### Which of the crystals of two elements reaches a target static permittivity

Among 9 crystals of two elements, we look for a static permittivity of 25.4 within 0.3, computing each candidate with r2SCAN+D3(BJ)-ATM in the unnamed plane-wave code. Earlier calculations give the minimum direct gap for every candidate, as the following table shows.

| candidate | minimum direct gap (eV) |
|---|---|
| MgS (P6_3mc) | 4.21 |
| Li2O (antifluorite) | 6.35 |
| ZnCl2 (R-3m) | 5.10 |
| CO2 (I-42d) | 8.97 |
| LiO (P6_3/mmc) | 2.86 |
| HfS2 (CdI2 type) | 2.23 |
| AlS (P6_3mc) | 2.78 |
| SrCl2 (fluorite) | 5.99 |
| MgS (rock salt) | 4.77 |

Among crystals of two elements, a larger minimum direct gap has mostly gone together with a lower static permittivity in earlier results, and the search makes use of this.

1. The first candidate is AlS, and its static permittivity comes out as 7.1.
2. The result lies below the target. We move to a smaller minimum direct gap and choose HfS2 (2.23 eV), which yields 25.2.

The value meets the target of 25.4 within the tolerance, so this crystal is the one we want.